### Screening crystals that contain tin by band gap

This entry searches 13 crystals that contain tin for one whose band gap is 2.90 eV to within 0.10 eV. Candidates are calculated one after another with r2SCAN, using VASP 6.6.1. Structural relaxation was done separately, with LDA, prior to the calculations reported here.

The candidates are listed below together with their known mean atomic mass.

| candidate | mean atomic mass (u) |
|---|---|
| ZrTiSn2S2O4 (I4mm) | 50.5 |
| Ge3Sn (P-6m2) | 84.1 |
| Hf2SiSnO8 (I-4m2) | 52.6 |
| Ti3SnO8 (C2/m) | 32.5 |
| SnSiO4 (Cmmm) | 35.1 |
| RhSn (P2_13) | 110.8 |
| NbSn2 (Fddd) | 110.1 |
| Be2SiSnN4 (Ama2) | 27.6 |
| Ti2SnPbO6 (P4/mmm) | 51.8 |
| Ge2SnTeSe2 (I4/mmm) | 91.6 |
| SiGe2Sn (Cm) | 73.0 |
| GeSn (R-3m) | 95.7 |
| Au2HgSn (P-6m2) | 178.3 |

For crystals that contain tin, earlier calculations indicate that where the mean atomic mass is higher, the band gap is mostly smaller. This trend steers the search.

The search opens with ZrTiSn2S2O4, for which the result is 0.61 eV. The value is too low, which points to a lower mean atomic mass. The next choice, Be2SiSnN4 at 27.6 u, yields 2.90 eV. This meets the target of 2.90 eV within the tolerance, so this crystal is the match, after two runs.